## Which strain along [001] under uniaxial stress yields the wanted minimum direct gap in HfPbO3 (P4mm)

The goal is the strain along [001] under uniaxial stress at which HfPbO3 (P4mm) has a minimum direct gap of 2.641 eV, to within 0.010 eV. Each run uses PBEsol in ABINIT. Runs are possible only at -1.6, -0.8, 0, +0.8 and +1.6 %.

A first calculation at 0 % gives 2.586 eV.

The value is too low. One run cannot tell the direction. We try +1.6 % next and get 2.702 eV.

By a linear estimate, the target lies at about +0.76 %. The closest available setting is +0.8 %, and it gives 2.645 eV.

That is within the tolerance, so no further run is needed. Total: three runs.